# Determination of the thickness of a film with (001) faces at which W (bcc) attains a prescribed density of states near the Fermi level

It is asked at which thickness of a film with (001) faces the density of states near the Fermi level of W (bcc) reaches 0.85 states/eV per atom, within 0.02 states/eV per atom. The question is answered by calculations with LDA in VASP. Relaxation of the crystal structures had been carried out with PBE before the present calculations were made. The settings open to calculation are restricted to 6.4, 8, 9.5 and 11.1 Å.

A value of 1.00 states/eV per atom results from the first run, at 9.5 Å.

The result lies above the target, and one run does not indicate the direction of change. A second run is therefore made at 8 Å, giving 1.22 states/eV per atom.

This step proved to be in the wrong direction. The next calculation, on the opposite side at 11.1 Å, gives 0.85 states/eV per atom.

Since this falls within the tolerance, the search is complete, three runs having been made.